### Finding the share of Se replaced by S that gives CdSe (wurtzite) a target heat capacity at 300 K

This workflow searches for the share of Se replaced by S that brings the heat capacity at 300 K of CdSe (wurtzite) to 24.08 J/(K·mol of atoms) (tolerance 0.05 J/(K·mol of atoms)). Each run is a PBEsol calculation in VASP. No intermediate settings are available, as runs are limited to 0, 25, 50, 75 and 100 %.

A first calculation at 50 % returns 23.65 J/(K·mol of atoms). Since the value is too low and one run gives no sense of direction, 25 % is tried next. The result is 23.87 J/(K·mol of atoms). A linear estimate from the last two results puts the target at roughly 1 %, so the next run is at 0 %. It gives 24.08 J/(K·mol of atoms). The result is close enough to 24.08 J/(K·mol of atoms), and the search stops here after three runs.